Our target is a density of 2.88 g/cm³ for Na2CO3 (P6_3/mmc), within 0.10 g/cm³. We vary the pressure and calculate each setting with PBE in the unnamed plane-wave code. At present the workflow accepts just the settings -2, -1, 0, 3, 7, 15, 30, 50, 75 and 100 GPa.

The first result is 2.30 g/cm³, at 0 GPa. The current value is too low, and pressure raises the density. The next run therefore uses 3 GPa and returns 2.46 g/cm³. A straight line through the last two runs reaches the target at about 10.9 GPa. The nearest available setting is 7 GPa, and it gives 2.62 g/cm³. A linear estimate from the last two runs puts the target near 13.5 GPa. We run the nearest available setting, 15 GPa, and get 2.88 g/cm³. The result matches 2.88 g/cm³ within the tolerance, and the search stops after four runs.